The question is at which strain along [1-100] under uniaxial stress the mean nearest-neighbour distance of InSe (P6_3/mmc) reaches 2.6467 Å, within 0.0005 Å, and r2SCAN+D3(BJ)-ATM calculations in the unnamed plane-wave code are used to find it. Only -1, 0, +1 and +2 % are available as settings for the runs.

At 0 %, the first result is 2.6449 Å.

The value so far is too low, and since stretching a crystal usually moves its atoms apart, the next setting to try is +1 %, which gives 2.6466 Å. This is close enough to the target of 2.6467 Å, and the search ends after two runs.